Density of Ti2SiGe (Pmmm) as a function of pressure

Sought here is the pressure at which Ti2SiGe (Pmmm) attains a density of 5.7 g/cm³, within 0.1 g/cm³, as calculated with PBE in GPAW. Calculations can only be run at 0, 5, 10 and 15 GPa.

The first run, at 0 GPa, gives 5.3 g/cm³. So far the value is too low. Since pressure raises the density, the next setting lies on the side that corrects this, and 5 GPa gives 5.5 g/cm³. From a linear estimate through the last two runs, the target lies at about 10.0 GPa. The closest setting, 10 GPa, gives 5.7 g/cm³. Since the result falls within the tolerance of the target, the search ends.

In the table that follows, each run is given in the order in which it was performed.

| pressure (GPa) | density (g/cm³) |
|---|---|
| 0 | 5.3 |
| 5 | 5.5 |
| 10 | 5.7 |